The share of As replaced by P at which Al2SbAs (R3m) reaches a given lattice parameter c

The runs below search for the share of As replaced by P that gives Al2SbAs (R3m) a lattice parameter c of 20.5387 Å, allowing 0.0080 Å either way. They were done with MACE-MPA-0 in MACE 0.3.16. The settings covered by the runs are 0, 25, 50, 75 and 100 %. No other settings can be checked with this data.

A first run is made at 50 %. It gives 20.6017 Å.

Too high so far. A second point is needed to find the direction, and the run at 75 % gives 20.5669 Å.

From a straight line through the last two points, the target lies at about 95 %. The run at 100 %, which is closest to that, gives 20.5332 Å.

This meets the target of 20.5387 Å within the tolerance. The search took three runs in total.